## Finding a target electron affinity among films with (11-20) faces

The question was which of 11 films with (11-20) faces had an electron affinity of 4.297 eV, within 0.100 eV. It was answered by PBEsol calculations in GPAW, one candidate after another. Values of the band gap were available from earlier calculations for all candidates. They are collected in the table below.

```json
[
  {"candidate": "K2Be2AsP(11-20)", "crystal structure": "P-6m2", "film": "3.8 Å", "band gap (eV)": 1.62},
  {"candidate": "InCuTeS(11-20)", "crystal structure": "R3m", "film": "8.4 Å", "band gap (eV)": 0.18},
  {"candidate": "GaP(11-20)", "crystal structure": "wurtzite", "film": "5.7 Å", "band gap (eV)": 1.07},
  {"candidate": "SiGe2Pb(11-20)", "crystal structure": "P3m1", "film": "4.2 Å", "band gap (eV)": 0.37},
  {"candidate": "Li2S(11-20)", "crystal structure": "P6_3/mmc", "film": "5.8 Å", "band gap (eV)": 2.96},
  {"candidate": "Hg2SeS(11-20)", "crystal structure": "P3m1", "film": "6.4 Å", "band gap (eV)": 1.23},
  {"candidate": "InBSb2(11-20)", "crystal structure": "P3m1", "film": "4.0 Å", "band gap (eV)": 0.65},
  {"candidate": "NaS(11-20)", "crystal structure": "P6_3/mmc", "film": "4.5 Å", "band gap (eV)": 1.74},
  {"candidate": "Mg2AsCl(11-20)", "crystal structure": "R3m", "film": "8.7 Å", "band gap (eV)": 0.88},
  {"candidate": "Al2AsP(11-20)", "crystal structure": "R3m", "film": "17.7 Å", "band gap (eV)": 0.90},
  {"candidate": "NaBiS2(11-20)", "crystal structure": "R-3m", "film": "6.0 Å", "band gap (eV)": 0.47}
]
```

The choice of the next candidate was guided by earlier results for films with (11-20) faces: in these, a larger band gap was mostly found together with a smaller electron affinity.

The search started from NaS(11-20), which gave 1.993 eV. This was too low, so a crystal with a smaller band gap came next: InCuTeS(11-20), with a band gap of 0.18 eV. It gave 4.687 eV. From the last two results, a straight line pointed to a band gap of about 0.41 eV. The remaining crystal closest to this was SiGe2Pb(11-20), with 0.37 eV. Its result was 4.495 eV. A linear estimate from the last two results placed the target near a band gap of 0.57 eV. The closest remaining candidate was InBSb2(11-20), at 0.65 eV, which gave 4.315 eV. This was the crystal that had been looked for, and the search ended after four runs.